## Locating a prescribed minimum direct gap among crystals that contain magnesium

The aim of this search is to find which of 13 crystals that contain magnesium has a minimum direct gap of 2.482 eV, within 0.080 eV. The minimum direct gap is calculated for one candidate at a time with PBE in GPAW. Before the present calculations, PBEsol had been used to relax the crystal structures.

The search can draw on the mean atomic mass, which is known for each candidate and listed below.

```
candidate          mean atomic mass (u)
Mg2Sc2AlGaO8 (Pm)                 25.94
MgHgSe2 (P3m1)                    95.71
MgIn2S4 (spinel)                  54.60
Mg5Cd3S8 (P-4)                    44.70
MgPb2S3 (Pmn2_1)                  89.15
Mg3HgSe4 (Pm)                     73.67
CaMgTi2O6 (I-42m)                 25.61
MgGaInSnN4 (Pm)                   47.95
MgGa2Se2S2 (C2)                   55.12
MgZn5S6 (P3m1)                    45.30
MgCdSe2 (I-42d)                   73.66
Mg2SeS (P3m1)                     39.91
Mg5Cd3S8 (Cmm2)                   44.70
```

Earlier results for crystals that contain magnesium show that those with a higher mean atomic mass mostly have a smaller minimum direct gap, and this guides the choice of candidates. The first candidate is MgCdSe2, whose minimum direct gap comes out as 1.570 eV. Because the result is too low, a candidate with a lower mean atomic mass followed, namely MgIn2S4 with 54.60 u. The calculated value is 1.857 eV. As the value is too low, the search moved to a lower mean atomic mass, taking Mg2SeS (39.91 u). The outcome was 2.719 eV. The result lies above the target. Accordingly, MgZn5S6 was selected, whose mean atomic mass of 45.30 u is higher. Its calculation yielded 2.348 eV. Since the value falls short of the target, the next candidate was chosen with a lower mean atomic mass. This is Mg5Cd3S8 (P-4), at 44.70 u, and the result was 2.497 eV. As this agrees with the target of 2.482 eV, the crystal in question is the one sought, found after five runs.